# Strain along [100] under uniaxial stress as a control on the minimum direct gap of KMoS2 (P-1)

For KMoS2 (P-1), the question is which strain along [100] under uniaxial stress yields a minimum direct gap of 1.34 eV within 0.01 eV. Calculations with HSE03, carried out in VASP 6.6.1, provide the answer. Structural relaxation had been carried out beforehand with PBEsol, and these structures were used without change. It should be kept in mind that the calculations were restricted to -2, -1, 0, +1 and +2 %.

At -1 %, the initial run returns 1.32 eV. Being below the target, this result calls for a second run to fix the direction. At -2 %, the value is 1.34 eV. The value falls within the tolerance, and the search stops here, having used two runs.